We search 10 crystals of space group P3m1 for an effective hole mass of 0.205 mₑ, allowing a tolerance of 0.030 mₑ. Each candidate is treated individually with VASP 6.6.1 at the r2SCAN+rVV10 level. The minimum direct gap of each candidate, known from earlier calculations, is listed below.

```
candidate    minimum direct gap (eV)
ScGe2BiTe5                      0.72
Mo2TeSeS2                       1.22
Al2SbAs                         0.75
ScGeBi3Te7                      1.05
ScGeBi3Se7                      0.92
WMo3Te6Se2                      0.38
GeBi2Sb2Se7                     0.40
Ga2InBN4                        1.39
GeBi2Sb2Te7                     0.57
ScGeBi3S7                       1.16
```

Earlier results for crystals of space group P3m1 show that those with a larger minimum direct gap mostly also have a larger effective hole mass. This tendency guides the choice of candidates.

The search starts with Mo2TeSeS2, which gives 1.019 mₑ.

The result being too high, the search proceeds to GeBi2Sb2Te7, whose minimum direct gap of 0.57 eV is smaller. It returns 0.140 mₑ.

A straight line through the last two results places the target at a minimum direct gap of about 0.62 eV. Among the remaining candidates, ScGe2BiTe5 (0.72 eV) comes closest and gives 0.208 mₑ.

This identifies the crystal sought, and no further candidates need to be examined.